The aim is to find the thickness of a film with (0001) faces at which Sc (hcp) has a surface energy of 1.308 J/m², to within 0.005 J/m². I use PBEsol in ABINIT 10.8.3. I can run calculations only at the following settings: 5.1, 7.6, 10.2 and 12.7 Å.

Starting at 10.2 Å, I get 1.394 J/m². That is too high, and one run does not show which way to go, so I try 7.6 Å. It gives 1.375 J/m². The last step went the right way but not far enough, so I go on to 5.1 Å. It gives 1.306 J/m². It matches the target of 1.308 J/m² within the tolerance. Search complete.